### Pt3Sn (Cu3Au type): determination of the pressure that yields a specified density

This section determines the pressure required for Pt3Sn (Cu3Au type) to reach a density of 18.84 g/cm³ within 0.04 g/cm³. All runs were performed in GPAW 26.7.0 at the LDA level. Of all conceivable settings, runs are possible only at 0, 3, 6, 9 and 12 GPa.

The first run, at 0 GPa, gave 18.61 g/cm³. It is known that pressure raises the density. Because the current value is too low, 3 GPa was chosen next, and it yielded 18.83 g/cm³. This is within the tolerance of the target, and the search was ended after two runs.